At which pressure does the minimum direct gap of Li3P (P6_3/mmc) come to 2.060 eV, within 0.010 eV? Calculations with WC in Elk 10.4.9 answer this. The crystal structures come from an earlier relaxation with a different method, r2SCAN. Runs are possible at 0, 3, 6, 9 and 12 GPa only.

A first run at 0 GPa returns 2.087 eV. The first result, from a setting at the end of the range, lies above the target. The remaining settings all lie on one side, and the search picks 6 GPa from them. This run returns 1.972 eV. The target lies between the results at 0 GPa and 6 GPa, so the next run uses 3 GPa, which lies between them. It gives 2.030 eV. The search ends without a match. The results for 0 GPa and 3 GPa, two adjacent settings, enclose 2.060 eV but both miss the tolerance. Of the two, 0 GPa comes closest with 2.087 eV. Interpolating linearly between them gives an estimate of about 1.4 GPa.

For reference, the table lists each run in the order in which it was performed.

```
pressure (GPa),minimum direct gap (eV)
0,2.087
6,1.972
3,2.030
```